The task is to determine the pressure that brings the density of InN (zinc blende) to 7.3 g/cm³, allowing a deviation of 0.1 g/cm³. Each run is a B3LYP calculation in VASP 6.6.1. Consider only 0, 5, 10 and 15 GPa, since runs at any other setting are not possible here.

A first calculation at 0 GPa gives 6.7 g/cm³.

The value so far is too low. Since pressure raises the density, the next setting is 10 GPa. It gives 7.1 g/cm³.

A straight line through the last two runs reaches the target at about 15.0 GPa. The nearest available setting is 15 GPa, which gives 7.3 g/cm³.

Since this agrees with the target 7.3 g/cm³ within the tolerance, the search stops here.